A crystal with the target band gap among sheets that contain arsenic

Which of these 10 sheets that contain arsenic has a band gap of 0.9 eV, within 0.1 eV? I answered this with r2SCAN+D3(BJ) calculations in the unnamed plane-wave code, one candidate after another. For reference, here is the mean nearest-neighbour distance of every candidate from earlier calculations.

| candidate | form | mean nearest-neighbour distance (Å) |
|---|---|---|
| GeAsSe | single layer | 2.3892 |
| Ge3As2P | single layer | 2.3877 |
| Hg3AsSe3SI | 3 layers | 2.5096 |
| Ga2AsI | 2 layers | 2.5265 |
| Sn2AsPCl2 | single layer | 2.4028 |
| As2Te2S | parallel, Te over S | 2.7516 |
| As2Te3 | single layer | 2.6940 |
| AsSe2 | single layer | 2.3695 |
| ScAsTeSe2 | single layer | 2.7313 |
| As2Se3 | 3 layers | 2.4019 |

In earlier results for sheets that contain arsenic, the mean nearest-neighbour distance and the band gap mostly move in opposite directions, with a larger mean nearest-neighbour distance usually meaning a smaller band gap. This guides my choice. The first run, on Ga2AsI, gives 0.0 eV. Too low, so I move to a smaller mean nearest-neighbour distance and pick Ge3As2P (2.3877 Å). The result is 1.9 eV. That is too high, so I take a crystal with a larger mean nearest-neighbour distance: Hg3AsSe3SI, with 2.5096 Å. It gives 1.0 eV. I stopped here, since this crystal fits the target of 0.9 eV.